Out of 15 crystals of space group C2/m, which one has a mean nearest-neighbour distance of 2.65 Å, to within 0.04 Å? I calculated the candidates one by one with MACE-MPA-0 in MACE.

Here is the mean atomic mass of every candidate, which is already available.

| candidate | mean atomic mass (u) |
|---|---|
| HfNb | 135.70 |
| NbAl6W | 54.83 |
| HfTi3Se8 | 79.49 |
| Hg2Pb3S5 | 118.31 |
| SrCaNi4As4 | 66.22 |
| Co4IrSi10 | 47.25 |
| ZrHf2TiO2 | 88.01 |
| WMo4 | 113.53 |
| Pb4Te3Se | 161.32 |
| Sn3Pb4Te7 | 148.44 |
| MgCuS2 | 37.99 |
| CuAu7 | 180.29 |
| SnPb5Se6 | 135.71 |
| GaInCu2O4 | 46.95 |
| Mn3Fe2CoPt2 | 90.70 |

Earlier results for crystals of space group C2/m suggest that a higher mean atomic mass usually goes with a larger mean nearest-neighbour distance, and we use that to guide the choice.

Starting with HfTi3Se8, the calculated mean nearest-neighbour distance is 2.54 Å. Since the result is too low, I moved to a crystal with a higher mean atomic mass, namely Mn3Fe2CoPt2 (90.70 u), which gives 2.64 Å. That does it: Mn3Fe2CoPt2 gives 2.64 Å, close enough to 2.65 Å. The search took two runs.